The question here is which of 10 crystals that contain molybdenum has a density of states near the Fermi level of 0.374 states/eV per atom, to within 0.030 states/eV per atom. I calculated the density of states near the Fermi level of the candidates one after another with PBE, using VASP.

I list below the mean atomic mass of each candidate, which is known in advance.

```
candidate	structure	mean atomic mass (u)
TaAl4Co2Mo	Pmm2	63
MoC2	P6_222	40
MoSiC2	R3m	37
RuWMo2	Heusler	119
AlInMo6	Pm-3	90
NbW2Mo2	Cm	130
VMoN2	P6_3/mmc	44
Mo4BP2C	P-3m1	59
TiNbMo2	C2/m	83
IrMoSi	half-Heusler	105
```

For crystals that contain molybdenum, previous results indicate that the density of states near the Fermi level is mostly higher when the mean atomic mass is higher. This guided my selection.

I began with TiNbMo2 and found a density of states near the Fermi level of 1.133 states/eV per atom. Since the result is above the target, the next candidate was MoSiC2, with a lower mean atomic mass of 37 u. This gave 0.397 states/eV per atom. The crystal thus meets the criterion, and the search was complete after two runs.